The task: find the strain along [1-100] under uniaxial stress that gives AuSn (NiAs type) a Fermi velocity of 11.45 ×10⁵ m/s, within 0.02 ×10⁵ m/s. We calculate with PBEsol in VASP 6.6.1. Our data set gives results at 0, +1, +2 and +3 % only.

The first run, at +3 %, gives 11.18 ×10⁵ m/s. With the first run placed at the extreme end of the range and its result too low, the search could only move in one direction. +2 % was therefore tried next, giving 11.33 ×10⁵ m/s. The last two runs give a linear estimate of about +1.2 %. We choose +1 %, the closest setting, and find 11.45 ×10⁵ m/s. This is close enough. We end the search here.

The table lists every run above in the order it was made.

```
strain (%)  mean Fermi velocity (×10⁵ m/s)
3                                    11.18
2                                    11.33
1                                    11.45
```